Finding the thickness of a film with (0001) faces that gives Al2O3 (R-3c) a set minimum direct gap

We calculate the minimum direct gap of Al2O3 (R-3c) with PBE+D3 in GPAW at several values of the thickness of a film with (0001) faces until it equals 4.757 eV within 0.010 eV. The crystal structures were relaxed beforehand with PBE. Runs are possible only at 4.4, 8.7, 13.1 and 17.5 Å.

First, at 4.4 Å, the result is 3.368 eV. With the extreme setting the value is too low, which leaves settings on one side only. 13.1 Å comes next and gives 4.757 eV. This lies within the tolerance. Done after two runs.